**Screening crystals that contain hafnium by band gap**

The question: which of 11 crystals that contain hafnium has a band gap of 4.0 eV, within 0.2 eV? The band gap is calculated with WC in SIESTA, for one candidate at a time. The calculations used structures already relaxed with a different method, PBE.

The mean atomic mass of each candidate is known in advance. Here it is.

| candidate | structure | mean atomic mass (u) |
|---|---|---|
| ZrHfO4 | Cmmm | 56 |
| HfSi2 | Cmcm | 78 |
| Hf2Ti2CN3 | Pmm2 | 63 |
| HfSi3Ge2C2 | P3m1 | 54 |
| HfTaC2 | P-6m2 | 96 |
| HfReTe2S2 | Imm2 | 114 |
| HfTiO4 | P2_1/m | 48 |
| SrSc2HfO6 | R32 | 45 |
| ZrHf3O8 | I-42m | 63 |
| Ba2HfTiO6 | P4mm | 60 |
| Zr2HfSiO8 | I-4 | 43 |

Earlier results for crystals that contain hafnium show a pattern. Those with a higher mean atomic mass mostly have a smaller band gap. This guides our choice.

We begin with SrSc2HfO6. It gives 2.8 eV. The value falls short. We choose Zr2HfSiO8 next, since its mean atomic mass, 43 u, is lower. It gives 4.0 eV. The search ends here. This crystal is the one.